Exercise: at which share of In replaced by Al does the band gap of In3AsP2 (Cm) reach 2.43 eV, within 0.03 eV? We answer this with calculations using LAK in VASP 6.6.1. Before these calculations, the structures had been relaxed with PBEsol. Only the following settings can be computed: 0, 33.3, 50, 83.3 and 100 %.

We start at 33.3 %. The result is 2.03 eV.
This is too low. One run does not show which way to go. So a second run is made at 50 %. It gives 2.08 eV.
The last step went the right way, but not far enough. So the next run is at 100 %, further on. It gives 2.43 eV.
The result lies within the tolerance. We are done after three runs.